The task is to identify which of 14 crystals that contain nitrogen has a band gap of 5.750 eV, within 0.100 eV. The band gap is calculated for one candidate at a time with HSE06 in the unnamed code. All crystal structures had been relaxed with PBEsol before the present calculations were made.

The mean atomic mass of each candidate is already known and is listed below.

```
candidate	structure	mean atomic mass (u)
HfN	rock salt	96.25
Sc3GaN4	Pmmm	32.58
MgHf3N4	Pm-3m	76.98
Fe4Co4CN	P4/mmm	48.51
HfSi4CN8	Pm	29.64
Sc3Al2GaN6	C2/m	28.55
AlGa2In3N6	P3m1	49.58
Zr3CrMo2N6	P3m1	50.13
Sr6CSN2	P4/mmm	59.78
Ti3CrMoN5	I4mm	36.16
Si3N4	P6_3/m	20.04
Ta3MoN2	P3m1	111.14
YAl6GaIn4N12	P1	39.50
Ga3AlN4	P3m1	36.52
```

The selection relies on a trend seen in earlier results for crystals that contain nitrogen: those with a higher mean atomic mass mostly have a smaller band gap.

For AlGa2In3N6, the first candidate, the calculated band gap is 1.321 eV.

The result lies below the target, so Si3N4 is taken next because of its lower mean atomic mass of 20.04 u. It gives 5.760 eV.

This is the crystal that was sought, and the search ends.